Which of 9 crystals that contain indium has a bulk modulus of 34.7 GPa, within 5.0 GPa? Candidates are calculated one at a time with MACE-MPA-0 in MACE.

Previous calculations give these mean nearest-neighbour distances for the candidates.

\begin{tabular}{lr}
\hline
candidate & mean nearest-neighbour distance (Å) \\
\hline
LiIn2Cu3 (P6\_3/mmc) & 2.557 \\
MgZnAl3InO8 (Cm) & 1.927 \\
ScIn5N6 (Pmm2) & 2.161 \\
In6As3P2N (P3m1) & 2.515 \\
InBSbAs (R3m) & 2.275 \\
In4SiPb (R3m) & 2.952 \\
MgSc2In2CdO8 (Pm) & 2.072 \\
ScGaIn4N6 (C2/m) & 2.275 \\
GaIn2P3 (C222\_1) & 2.469 \\
\hline
\end{tabular}

For crystals that contain indium, past results show a larger mean nearest-neighbour distance usually together with a lower bulk modulus. Candidates are picked accordingly.

1. MgSc2In2CdO8 is calculated first and gives 117.4 GPa.
2. Above target, so the next pick is In6As3P2N, whose mean nearest-neighbour distance, 2.515 Å, is larger. Result: 61.6 GPa.
3. With the value too high, LiIn2Cu3 comes next for its larger mean nearest-neighbour distance of 2.557 Å, and it gives 53.5 GPa.
4. The result lies above the target, so the search moves to a larger mean nearest-neighbour distance. In4SiPb, at 2.952 Å, gives 31.4 GPa.

This is the crystal we were looking for, so the search stops here.